Searching crystals of space group P4/mmm for a target volume per atom

Calculations with VASP 6.6.1 at the r2SCAN level are applied to 9 crystals of space group P4/mmm, one at a time, to find a crystal whose volume per atom is 15.7 Å³ within 0.4 Å³. Each candidate's mean atomic mass, known from the outset, is collected in the table that follows.

| candidate | mean atomic mass (u) |
|---|---|
| AlCo5Si4 | 43.4 |
| PbSbNO2 | 75.0 |
| InPbS2 | 96.5 |
| Cd7Sb | 113.6 |
| CoNi3Si8 | 38.3 |
| LaSc2BiO6 | 53.4 |
| Sr2LiAuO4 | 55.4 |
| NbRh | 97.9 |
| FePd | 81.1 |

For crystals of space group P4/mmm, earlier results show that the mean atomic mass and the volume per atom mostly rise together, with a higher mean atomic mass usually coinciding with a larger volume per atom, and the search made use of this.

The first candidate is AlCo5Si4, whose volume per atom comes out as 10.7 Å³. As the result falls short of the target, the search turns to a crystal with a higher mean atomic mass, namely PbSbNO2 (75.0 u), and obtains 13.3 Å³. Joining the last two results by a straight line suggests a mean atomic mass near 104.2 u. The nearest remaining candidate is NbRh, with 97.9 u, for which the result is 15.6 Å³. The crystal thus satisfies the requirement, and the search concluded after three runs.